Let's find a crystal among 12 crystals that contain titanium whose minimum direct gap is 1.737 eV, within 0.080 eV. We run Quantum ESPRESSO 7.5 with PBEsol+U on one candidate at a time. One thing to keep in mind is that the structures were relaxed with r2SCAN before these calculations were done.

The table below gives the mean atomic mass of each candidate, which we know in advance.

```
candidate,mean atomic mass (u)
Sr2TiPbO6 (Amm2),53
MgTiO3 (P4mm),24
Ba2ZrTiO6 (P4/mmm),51
TiSiGeO6 (P2),27
BaCaTi2O6 (Amm2),37
TiSnPb2O6 (Fm-3m),68
TiZnO3 (R-3),32
TiSiO4 (Pmn2_1),23
Ca2TiPbO6 (Amm2),43
Ba2TiPbO6 (P4/mmm),63
TiGe2SnO6 (Fm-3m),41
ZrTi2Pb3O9 (P4/mmm),64
```

We can use a trend from earlier results: among crystals that contain titanium, when the mean atomic mass goes up, the minimum direct gap mostly goes down. So when the minimum direct gap should be smaller, we pick a candidate whose mean atomic mass is higher. The first candidate is Ba2TiPbO6, which gives 1.253 eV. With the value below the target, Sr2TiPbO6 is tried next for its lower mean atomic mass of 53 u. The result is 1.794 eV. This result is close enough to 1.737 eV, which makes it the crystal we were after.